Which crystal should we pick? The candidates are 9 crystals of space group P4/mmm. The goal is a net spin moment per atom of 1.283 μB, within 0.040 μB. We compute the net spin moment per atom of each candidate separately, with TPSS in VASP. The crystal structures were relaxed beforehand, with PBE.

The table below lists the density of states near the Fermi level for each candidate. These values come from earlier calculations.

<table>
<tr><th>candidate</th><th>DOS within 0.2 eV of the Fermi level (states/eV per atom)</th></tr>
<tr><td>Sr2HfRuO6</td><td>0.23</td></tr>
<tr><td>Mg2Mn6CN</td><td>0.87</td></tr>
<tr><td>MnFe6Co</td><td>0.67</td></tr>
<tr><td>TiNbPb2O6</td><td>0.25</td></tr>
<tr><td>La2ScFeO6</td><td>0.42</td></tr>
<tr><td>Mn6GaInC2</td><td>0.70</td></tr>
<tr><td>TaCo6Mo</td><td>0.68</td></tr>
<tr><td>NbCo6Mo</td><td>0.67</td></tr>
<tr><td>Pr2VCrO6</td><td>0.63</td></tr>
</table>

For crystals of space group P4/mmm, past results show a trend. When the density of states near the Fermi level is higher, the net spin moment per atom is mostly larger as well. We let this guide the search.

Candidate one is Pr2VCrO6, with a result of 0.898 μB.

Since the value is too low, a crystal with a higher density of states near the Fermi level is chosen next. This is Mn6GaInC2, with 0.70 states/eV per atom, and it gives 0.976 μB.

With the result below the target, the search moved to Mg2Mn6CN, whose density of states near the Fermi level is higher at 0.87 states/eV per atom, and obtained 1.276 μB.

So this is the crystal that matches the target of 1.283 μB. The search ends.